Target: a volume per atom of 11.092 Å³ for Hf2Mo2CN3 (P-6m2), within 0.020 Å³. Setting: strain along [11-20] under uniaxial stress. Method: PET-MAD-S 1.6 in UPET 0.3.1. Calculations are available only at -3, -1.5, 0, +1.5 and +3 %.

At -1.5 %, the result is 11.036 Å³. The current result is too low. It is known that stretching a crystal usually gives it more volume. The search therefore moves to +1.5 %, which gives 11.211 Å³. A straight line through the last two points meets the target near -0.5 %. We take 0 %, the nearest setting, which gives 11.123 Å³. No setting meets the tolerance. The target of 11.092 Å³ lies between the results for -1.5 % and 0 %, two neighbouring settings. The closer one is 0 %, with 11.123 Å³. A straight line between the two results reaches the target near -0.5 %.